Calculations with LDA in CP2K are run on one candidate at a time to find which of 9 crystals that contain boron has an effective hole mass of 0.78 mₑ, within 0.04 mₑ. The geometries come from an earlier relaxation with r2SCAN and were kept as they were for the present calculations. The table below shows the minimum direct gap of every candidate, as known from earlier calculations.

```json
[
  {"candidate": "Ga3B2N5 (I-4m2)", "minimum direct gap (eV)": 2.974},
  {"candidate": "InBO3 (R-3c)", "minimum direct gap (eV)": 3.142},
  {"candidate": "MgB2H8 (P4_2nm)", "minimum direct gap (eV)": 5.260},
  {"candidate": "AlB5N6 (R3)", "minimum direct gap (eV)": 5.596},
  {"candidate": "Al2BN3 (P3m1)", "minimum direct gap (eV)": 4.716},
  {"candidate": "Al5BN6 (P3m1)", "minimum direct gap (eV)": 4.357},
  {"candidate": "ScAl2B5P8 (Cm)", "minimum direct gap (eV)": 0.370},
  {"candidate": "AlGaB2N4 (Cm)", "minimum direct gap (eV)": 4.071},
  {"candidate": "Ga5B2N7 (R3m)", "minimum direct gap (eV)": 2.489}
]
```

In earlier results for crystals that contain boron, a larger effective hole mass mostly appears together with a larger minimum direct gap, and the search used this relation to decide which candidates to calculate.

A first calculation, for Ga5B2N7, returns 0.49 mₑ.

That result is too low, so the next candidate is a crystal with a larger minimum direct gap: InBO3, whose minimum direct gap is 3.142 eV. It gives 1.52 mₑ.

A straight line through the last two results puts the target at a minimum direct gap of about 2.673 eV. Of the candidates left, Ga3B2N5 comes closest, with 2.974 eV, and gives 0.52 mₑ.

For this search, the expected minimum direct gap lay between 2.974 eV and 3.142 eV, as indicated by the results so far and by the rule used to choose candidates. Since no untried candidate has a minimum direct gap in that window, the search was ended there. The closest value came from Ga3B2N5, at 0.52 mₑ.